**The elastic constant C11 of crystals that contain arsenic compared with a target value**

Among 11 crystals that contain arsenic, a crystal with an elastic constant C11 of 35.8 GPa, within 4.0 GPa, is sought. Calculations with PBE in the unnamed code are carried out for one candidate after another.

Listed below, for each candidate, is the mean nearest-neighbour distance as obtained in earlier calculations.

```
candidate           mean nearest-neighbour distance (Å)
GaBSbAs (P3m1)                                   2.3358
La2AsClF2 (P4mm)                                 2.6966
In3AsP2 (P3m1)                                   2.5958
AlInAs2 (P-4m2)                                  2.5401
InBAsP (P-4m2)                                   2.2729
Al2Ga2Sb3As (R3m)                                2.6126
LiZnFe2As2 (P4mm)                                2.4184
GaIn2SbAs2 (P3m1)                                2.6472
CsBa2AsBr2 (P-6m2)                               3.4413
Al3GaIn2As6 (P3m1)                               2.5133
CsAu3AsCl (P3m1)                                 2.6644
```

Earlier results for crystals that contain arsenic show that those with a larger mean nearest-neighbour distance mostly have a lower elastic constant C11. This was used to guide the choice of candidates.

AlInAs2 is calculated first. An elastic constant C11 of 106.5 GPa is obtained. The last value lies above the target. Moving to a larger mean nearest-neighbour distance, La2AsClF2 (2.6966 Å) is calculated, and 116.2 GPa is obtained. With La2AsClF2, the search moves away from the target, contrary to the rule of thumb. The mean nearest-neighbour distance is therefore not decisive on its own. The search is continued. A crystal with a larger mean nearest-neighbour distance is required, as the last value is too high. CsBa2AsBr2, whose mean nearest-neighbour distance is 3.4413 Å, yields 33.7 GPa. The target of 35.8 GPa is matched within the tolerance by this crystal, and the search was closed after three runs.